Matching a prescribed electronic permittivity within crystals of space group P4/mmm

Calculations with LDA in VASP, carried out for one candidate at a time, are used to find which of 11 crystals of space group P4/mmm has an electronic permittivity of 4.4 within 0.2. Values of band gap for the candidates, obtained in earlier calculations, are collected in the table below.

| candidate | band gap (eV) |
|---|---|
| Ca2ScTaO6 | 1.87 |
| Ca2ZrSnO6 | 3.67 |
| Ba2ZrPbO6 | 1.69 |
| Mg3ZnO4 | 2.80 |
| Ca2TaAlO6 | 1.66 |
| BaSn2PbO6 | 1.35 |
| ZrGe2SnO6 | 1.59 |
| KNaH2 | 2.12 |
| ScTaPb2O6 | 1.87 |
| MgZnO2 | 1.76 |
| ScTaSn2O6 | 1.47 |

Earlier results for crystals of space group P4/mmm show that those with a larger band gap mostly have a lower electronic permittivity. This trend guides the choice of candidates.

The initial calculation, for KNaH2, yields 3.2. As the result falls short of the target, the next candidate has a smaller band gap. This is Ca2TaAlO6, at 1.66 eV, which gives 4.6. This crystal is therefore the one sought, and the search ends.